The goal is to find, among 10 crystals that contain oxygen, one with an elastic constant C11 of 250 GPa ± 9 GPa. Each candidate is calculated with PBEsol in VASP 6.6.1. For each candidate, the formation energy is already known from previous calculations:

| candidate | structure | formation energy (eV/atom) |
|---|---|---|
| SrCaMn2O6 | Fm-3m | −2.3372 |
| PbO2 | rutile | −0.9242 |
| Sr2HfTiO6 | P4/mmm | −3.3650 |
| GaInO3 | R-3 | −1.7895 |
| Li3PO4 | I-42m | −2.4713 |
| Al2O3 | R-3 | −3.0754 |
| LaNbGe2O8 | I-4m2 | −2.3346 |
| ZrHfPb2O6 | P4/mmm | −2.5762 |
| RbO2 | I4/mmm | −0.8581 |
| AlGaHgO4 | R3m | −1.7260 |

The choice of candidate follows a trend seen in earlier results for crystals that contain oxygen: a higher formation energy mostly comes with a lower elastic constant C11.

The first candidate is PbO2, with an elastic constant C11 of 125 GPa. Since the value is too low, we choose AlGaHgO4, whose formation energy is lower at −1.7260 eV/atom. The result is 223 GPa. From a linear estimate, the target lies at a formation energy of about −1.9469 eV/atom. Among the candidates left, GaInO3 is closest with −1.7895 eV/atom, giving 323 GPa. The search ends here without a match. The results so far and the search rule put the wanted crystal at a formation energy between −1.7895 eV/atom and −1.7260 eV/atom, but none of the untried candidates falls in that range. The closest result was that of AlGaHgO4, at 223 GPa.